The question is which pressure brings the volume per atom of CdSe (zinc blende) to 27.1 Å³, with a tolerance of 0.1 Å³. It is answered with PBEsol calculations in the unnamed code. No runs can be made at settings other than 0, 0.9, 2.1 and 4.5 GPa.

Starting at 0 GPa, the result is 28.1 Å³.

The value so far is too high. Since pressure lowers the volume per atom, the next setting is 2.1 GPa, which gives 27.1 Å³. The result lies close enough to the target of 27.1 Å³, so no further run is needed.